Worked example: the biaxial strain in the (001) plane at which CsCl (CsCl type) reaches a given mean nearest-neighbour distance

At what biaxial strain in the (001) plane does the mean nearest-neighbour distance of CsCl (CsCl type) reach 3.558 Å, to within 0.003 Å? We answer this with calculations using AM05 in SIESTA. Only the settings -1.5, -0.75, 0, +0.75 and +1.5 % can be computed. Intermediate values are not available.

At 0 % the calculation gives 3.575 Å.

It is known that stretching a crystal usually moves its atoms apart. With the present result too high, that points us towards -0.75 %, and the calculation there gives 3.560 Å.

This meets the target of 3.558 Å within the tolerance, and the search ends after two runs.